Finding the biaxial strain in the (001) plane at which TiN (rock salt) reaches a set Fermi velocity

Using AM05 in SIESTA 5.4.2, runs at several settings of biaxial strain in the (001) plane are made until the Fermi velocity of TiN (rock salt) lies within 0.020 ×10⁵ m/s of 7.543 ×10⁵ m/s. Runs can be done only at -1.5, -0.75, 0, +0.75 and +1.5 %.

At 0 %, the first run gives 7.379 ×10⁵ m/s. The result lies below the target. To find the direction, a second run is made at -0.75 %: 7.461 ×10⁵ m/s.

Next comes -1.5 %, the available setting nearest to -1.50 %, where a straight line through the last two runs reaches the target. It gives 7.549 ×10⁵ m/s. That result is close enough to the target of 7.543 ×10⁵ m/s, and the search stops after three runs.

Each run mentioned above appears in the following table, in the order it was made.

```json
[
  {"strain (%)": 0, "mean Fermi velocity (×10⁵ m/s)": 7.379},
  {"strain (%)": -0.75, "mean Fermi velocity (×10⁵ m/s)": 7.461},
  {"strain (%)": -1.5, "mean Fermi velocity (×10⁵ m/s)": 7.549}
]
```